We have 15 crystals of space group R3m and want the one whose band gap is 0.932 eV, within 0.070 eV. Each candidate gets its own PBEsol+D3(BJ) calculation in VASP, one after another.

From earlier calculations we already know the volume per atom of each candidate, which is listed here:

| candidate | volume per atom (Å³) |
|---|---|
| AlCuSe2 | 20.8 |
| AlAgSe2 | 23.9 |
| ZnCdAsCl | 25.5 |
| MgZnO2 | 11.6 |
| AlInAsP | 23.4 |
| In2AsP | 26.0 |
| In2SeS | 26.0 |
| Al2TeSe | 26.1 |
| AlInSbAs | 27.8 |
| NaHS | 15.5 |
| LiAlSe2 | 21.8 |
| Zn2In2S5 | 20.9 |
| ZnCdAsBr | 26.9 |
| In2TeSe | 30.1 |
| Hg2TeSe | 30.7 |

We lean on earlier results for crystals of space group R3m here, which show that those with a larger volume per atom mostly have a smaller band gap.

The first calculation is for In2SeS, and the result is 0.487 eV. Since that is too low, AlInAsP, with a smaller volume per atom of 23.4 Å³, is next. Result: 0.818 eV. The linear estimate from the last two results is a volume per atom of about 22.5 Å³. Of those left, LiAlSe2 is nearest, with 21.8 Å³, and it comes out at 0.887 eV. That matches the target of 0.932 eV, so this is the crystal the search was after.